The question to be answered is which of 11 crystals of space group I4mm that contain oxygen has a Young's modulus of 118.0 GPa, within 4.0 GPa. The Young's modulus is calculated for one candidate at a time with SevenNet-0 in SevenNet 0.13.0.

The formation energy of each candidate is known from earlier calculations and is listed in the table below.

```
candidate   formation energy (eV/atom)
Sr3ZrOsO7                       -2.516
Th4SeS3O4                       -3.028
La4Sn3PbO4                      -2.214
La4SnPb3O4                      -2.182
SrTi2PbO6                       -2.764
Th4Se3SO4                       -2.969
Sr3ZrRuO7                       -2.549
BaLaAlO4                        -3.081
CaLaAlO4                        -3.225
Y4BrCl3O4                       -3.077
BaSrIrO4                        -1.928
```

For crystals of space group I4mm that contain oxygen, earlier results indicate that the Young's modulus is mostly lower where the formation energy is higher. This trend is used in choosing the next candidate.

BaSrIrO4 is calculated first. The result is 98.9 GPa.

A value below the target calls for a crystal with a lower formation energy. The choice falls on La4SnPb3O4 (-2.182 eV/atom), which yields 41.0 GPa.

The rule of thumb is not followed by La4SnPb3O4, whose result lies further from the target. Factors other than the formation energy must therefore play a part, and the search is continued. Since the result falls short of the target, the next candidate should have a lower formation energy. SrTi2PbO6 is chosen (-2.764 eV/atom), and 102.4 GPa is obtained.

A straight line through the last two results puts the target at a formation energy of about -2.912 eV/atom. Of the remaining candidates, Th4Se3SO4 comes nearest (-2.969 eV/atom), and it gives 119.8 GPa.

Since the target of 118.0 GPa is met within the tolerance, this crystal is taken as the answer.